**A search of crystals of space group Pmm2 that contain carbon for a given formation energy**

Which of 13 crystals of space group Pmm2 that contain carbon has a formation energy of 0.627 eV/atom, within 0.050 eV/atom? The formation energy is calculated for one candidate at a time with PBE in VASP.

The following values of volume per atom come from earlier calculations on the candidates.

| candidate | volume per atom (Å³) |
|---|---|
| TaSi3SnC3 | 14.9 |
| NbGeSnC | 20.7 |
| TaVSnC | 17.5 |
| TiZnSeC | 17.8 |
| TiCdSeC | 20.2 |
| NbWCN | 10.8 |
| Si5Ge2PbC4 | 14.9 |
| Ti2Ta2CN3 | 10.4 |
| VSnPbC | 22.9 |
| TaGeSnC | 20.0 |
| HfNbW2C4 | 11.4 |
| Ti2WMoCN | 12.7 |
| VGeSnC | 19.1 |

For crystals of space group Pmm2 that contain carbon, earlier results suggest that the volume per atom and the formation energy mostly rise together. Candidates with a larger volume per atom are therefore expected to have a higher formation energy. The first run is for TiZnSeC and gives -0.187 eV/atom. Because the last result falls short of the target, VSnPbC is taken next for its larger volume per atom of 22.9 Å³. Its result is 0.601 eV/atom. The deviation is within the tolerance. The crystal sought has therefore been found after two runs.